Which of 11 crystals that contain sulfur has a volume per atom of 27.23 Å³, within 0.70 Å³? This was determined by calculating the volume per atom of one candidate at a time in GPAW with PBE.

Already known for each candidate is the mean atomic mass, as listed here:

```
candidate          mean atomic mass (u)
ZrSiS (P4/nmm)                     50.5
ZnS (zinc blende)                  48.7
BaS (rock salt)                    84.7
TiS2 (CdI2 type)                   37.3
DyS (CsCl type)                    97.3
CdS (zinc blende)                  72.2
PbS (rock salt)                   119.6
SmS (zinc blende)                  91.2
BeS (zinc blende)                  20.5
ZrS (rock salt)                    61.6
HgS (zinc blende)                 116.3
```

The choice was guided by a trend seen in earlier results for crystals that contain sulfur: a higher mean atomic mass mostly comes with a larger volume per atom.

A first calculation for ZrSiS yields 17.11 Å³. Too low a value is obtained, so the search moves to a higher mean atomic mass. DyS, at 97.3 u, gives 20.36 Å³. This is too low, so a crystal with a higher mean atomic mass is taken next: PbS, with a mean atomic mass of 119.6 u. It gives 26.99 Å³. This is therefore the crystal that was being looked for, with the target of 27.23 Å³ met within tolerance.